### Matching a wanted band gap among crystals of three elements

The question is which of 11 crystals of three elements reaches a band gap of 3.179 eV, within 0.100 eV. We answer it by calculating one candidate after the other with HSEsol in VASP. The crystal structures used here had been relaxed beforehand with r2SCAN. The table below lists the mean atomic mass of each candidate, which is already known.

| candidate | structure | mean atomic mass (u) |
|---|---|---|
| Sc2GeS4 | Cccm | 42 |
| SnSeS | C2 | 77 |
| BaCaO2 | P-6m2 | 52 |
| Al3InN4 | Pm-3m | 31 |
| Pb3Te2Se | I4/mmm | 159 |
| AlCuS2 | I-42d | 39 |
| In2AsP | R3m | 84 |
| Mn3TeO6 | R-3 | 39 |
| Nb6InSn | Pm-3 | 99 |
| Ga2AsP | R3m | 61 |
| AlCuS2 | Pmn2_1 | 39 |

Among crystals of three elements, a higher mean atomic mass has mostly gone together with a smaller band gap in earlier results, and this guides our choice.

First we calculate Sc2GeS4 and find 1.562 eV. The result is below the target. We therefore try Al3InN4, with a lower mean atomic mass of 31 u, and obtain 3.199 eV. This crystal meets the requirement, which completes the search.